For WO3 (P4/nmm), the biaxial strain in the (110) plane giving a volume per atom of 13.975 Å³ (within 0.060 Å³) is determined by PBE calculations in VASP. Calculations are available only at -4.5, -3, -1.5 and 0 %.

The run at 0 % comes first and gives 14.339 Å³.

Because stretching a crystal usually gives it more volume, a value that is too high points to the next setting, −1.5 %. It gives 13.945 Å³.

This satisfies the target within tolerance, and the search ends.